Search over strain along [110] under uniaxial stress for a wanted volume per atom of Ga4SbAs3 (P-43m)

The volume per atom of Ga4SbAs3 (P-43m) is to reach 23.737 Å³ within 0.040 Å³. The strain along [110] under uniaxial stress needed is found by calculations with PET-OMAD-S in UPET 0.3.1. Calculations can be run at -3, -1.5, 0, +1.5 and +3 % and at no other settings.

First run at +3 % gives 24.463 Å³.

0 % comes next, because the value is too high and stretching a crystal usually gives it more volume. It yields 24.112 Å³.

A straight line through the last two runs reaches the target at about -3.2 %. The nearest available setting, -3 %, gives 23.724 Å³.

The search is complete after three runs, as this result lies within tolerance.